The biaxial strain in the (001) plane at which the density of CdCu2SnSe4 (I-42m) equals 5.87 g/cm³, to within 0.01 g/cm³, is found by calculations in UPET with PET-OMAD-S. The set of settings for which results can be obtained is limited to -2.4, -1.6, -0.8 and 0 %.

A first calculation at 0 % returns 5.83 g/cm³.

The current result is too low. It is known that stretching a crystal usually lowers its density. The search therefore moves to -1.6 %, which yields 5.89 g/cm³.

The linear estimate from the last two runs is about -1.07 %. The next run is at the nearest setting, -0.8 %, and gives 5.86 g/cm³.

The deviation from the target 5.87 g/cm³ is within the tolerance. The search ends here.

For reference, the runs are tabulated here in the order in which they were carried out.

```
strain (%)	density (g/cm³)
0	5.83
-1.6	5.89
-0.8	5.86
```